The question addressed here is what biaxial strain in the (001) plane gives FeNi3 (Cu3Au type) a density of 8.92 g/cm³, to within 0.01 g/cm³. Each step is a calculation with CHGNet 0.3.0, carried out in the chgnet package. The available settings are limited to -2, -1, 0, +1 and +2 %.

Run 1 is at 0 % and gives 8.81 g/cm³.
The value so far is too low. Since stretching a crystal usually lowers its density, the next run used -2 %, which gave 8.92 g/cm³.
As this is close enough to the target of 8.92 g/cm³, no further runs were needed.